Which of the crystals of space group P-4m2 that contain oxygen has the volume per atom we need

I went looking among 10 crystals of space group P-4m2 that contain oxygen for one with a volume per atom of 11.41 Å³ (tolerance 0.08 Å³), running VASP 6.6.1 with PW91 on one candidate after another. I already had the mean atomic mass for all of them:

| candidate | mean atomic mass (u) |
|---|---|
| ZrGeO4 | 37.98 |
| ZrTiO4 | 33.85 |
| ZnCdO2 | 52.45 |
| Zr3HfO8 | 48.35 |
| ZrHfO4 | 55.62 |
| YTaO4 | 55.64 |
| LaTaO4 | 63.98 |
| ScTaO4 | 48.32 |
| LuTaO4 | 69.99 |
| TaAlO4 | 45.32 |

From what we already know about crystals of space group P-4m2 that contain oxygen, a larger volume per atom usually comes with a higher mean atomic mass. That guided the next pick.

I began with TaAlO4 and found a volume per atom of 10.09 Å³.

As the last result was too low, the search moved to a higher mean atomic mass and took YTaO4 (55.64 u), giving 11.66 Å³.

A straight line through the last two results puts the target at a mean atomic mass of about 54.00 u. Of the crystals left, ZnCdO2 comes nearest (52.45 u), and it gave 14.50 Å³.

The result for ZnCdO2 moved away from the target, against the rule of thumb, so the mean atomic mass clearly isn't all that counts. I carried on with the search. With the result too high, we turn to ScTaO4, which has a lower mean atomic mass (48.32 u). Result: 10.80 Å³.

Joining the last two results with a straight line, I expected the target at a mean atomic mass of roughly 49.00 u. So I took Zr3HfO8 (48.35 u) and got 11.44 Å³.

So this is the crystal I was looking for, and I stopped after five runs.